For NaF (rock salt), we search for the thickness of a film with (001) faces that brings the electron affinity to 1.21 eV. A result within 0.01 eV counts as a match. The method is PBE, and the program is GPAW. The runs are limited to 4.7, 7, 9.4 and 11.7 Å.

We start at 4.7 Å. The result is 1.29 eV.

The search started at one end of the range, and the result was too high. That leaves only the settings on one side. I chose 7 Å for the next run. The result was 1.21 eV. So the target of 1.21 eV is met within the tolerance. It took two runs.